I search 15 crystals of space group Pm-3m that contain nitrogen for a density of 11.137 g/cm³, within 0.300 g/cm³, calculating each candidate in turn with PET-OMAD-S in UPET. The candidates and their known mean atomic mass are as follows.

\begin{tabular}{lr}
\hline
candidate & mean atomic mass (u) \\
\hline
Ti3GaN4 & 34 \\
Ti3InN4 & 39 \\
Ti3AlN & 37 \\
Lu3ZrN4 & 84 \\
Ba3BiN & 127 \\
ZrHf3N4 & 85 \\
Lu3InN & 131 \\
YIn3N4 & 61 \\
Sc4Se3N & 54 \\
Ta4C3N & 97 \\
Ti4C3N & 30 \\
GaCu3N & 55 \\
Nb4C3N & 53 \\
AlIn3N4 & 53 \\
HfV3N4 & 48 \\
\hline
\end{tabular}

Among crystals of space group Pm-3m that contain nitrogen, a higher mean atomic mass has mostly gone with a higher density in earlier results, and this guides my choice.

I start with Ti3GaN4, which gives 5.970 g/cm³. The result is below the target. Next is ZrHf3N4, with a higher mean atomic mass of 85 u, which gives 12.359 g/cm³. A linear estimate from the last two results gives a mean atomic mass of roughly 75 u. The closest remaining candidate is Lu3ZrN4 (84 u), which yields 11.289 g/cm³. With this crystal the search is complete after three runs.